**Searching crystals of space group R-3m that contain selenium for a chosen minimum direct gap**

We look for a crystal with a minimum direct gap of 2.608 eV within 0.100 eV among 11 crystals of space group R-3m that contain selenium. Each candidate gets its own LDA calculation in VASP.

The table below lists the volume per atom for each candidate, taken from earlier calculations.

\begin{tabular}{lr}
\hline
candidate & volume per atom (Å³) \\
\hline
CsPt2Se3 & 26.958 \\
Mg5Te3Se2 & 22.894 \\
Na2CdSe2O6 & 13.999 \\
Cs2CdSe2O6 & 17.505 \\
Rb2CdSe2O6 & 16.167 \\
NaYSe2 & 23.999 \\
K2CdSe2O6 & 15.263 \\
Pb4Te3Se & 31.286 \\
Mg2SeS & 18.250 \\
LiAlSe2 & 17.899 \\
RbLaSe2 & 31.899 \\
\hline
\end{tabular}

We let earlier results guide the choice: for crystals of space group R-3m that contain selenium, the minimum direct gap is mostly smaller where the volume per atom is larger.

1. A first calculation for Pb4Te3Se yields 0.441 eV.
2. That is too low, so we take a crystal with a smaller volume per atom: Mg5Te3Se2, with 22.894 Å³. It gives 1.298 eV.
3. We need a smaller volume per atom and take Rb2CdSe2O6, with 16.167 Å³. It returns 4.122 eV.
4. A straight line through the last two results places the target at a volume per atom of about 19.773 Å³. Among the remaining candidates, Mg2SeS comes nearest, with 18.250 Å³, and gives 2.681 eV.

With this the target 2.608 eV is reached, and this crystal is our answer. The search uses four runs.